The task is to find the share of P replaced by As at which AlP (wurtzite) has a band gap of 2.05 eV, to within 0.01 eV. The calculations use RPBE in SIESTA. Calculations are available only at the following settings: 0, 16.7, 66.7, 83.3 and 100 %.

We begin at 100 %, where the calculation gives 1.77 eV. Run one used an extreme setting and fell short of the target. With only one direction left to try, 66.7 % came next and gave 1.95 eV. The value came closer to the target but did not reach it, so the next run is at 0 %, further along. The result is 2.05 eV. This meets the target within the tolerance, and the search stops after three runs.